Among 12 crystals that contain nickel, the target is a maximum zone-centre phonon frequency without LO shift of 292.8 cm⁻¹ to within 20.0 cm⁻¹. Calculations use PET-OMat-S in UPET and treat one candidate at a time. Earlier calculations already provide the mean nearest-neighbour distance for each candidate. These values are:

| candidate | structure | mean nearest-neighbour distance (Å) |
|---|---|---|
| MnNiTe2 | R-3m | 2.726 |
| Ti2NiSe2S2 | Cm | 2.428 |
| Fe2CoNi | R3m | 2.503 |
| Ni2AgSn | Heusler | 2.673 |
| Al2Co2NiCu | P-4m2 | 2.374 |
| Fe3CoNi5Pt3 | Pmmm | 2.529 |
| Ca2TiNiO6 | P4/mmm | 2.044 |
| MnNi2Pt | Cmmm | 2.601 |
| MgNi3O4 | Pm-3n | 1.958 |
| FeCoNiPt | P2/m | 2.573 |
| Co2NiPdGe4 | Pm | 2.380 |
| NiAu3 | Cu3Au type | 2.838 |

The search draws on a trend seen earlier for crystals that contain nickel: a larger mean nearest-neighbour distance mostly comes with a lower maximum zone-centre phonon frequency without LO shift.

We start with Ti2NiSe2S2: 347.7 cm⁻¹. Since the value is above the target, the next candidate has a larger mean nearest-neighbour distance: Fe3CoNi5Pt3 at 2.529 Å, giving 272.4 cm⁻¹. The last two results, on a straight line, place the target near a mean nearest-neighbour distance of 2.502 Å. We take Fe2CoNi, the closest of the rest at 2.503 Å, and obtain 294.8 cm⁻¹. This crystal fits the requirement within the tolerance, which completes the search after three runs.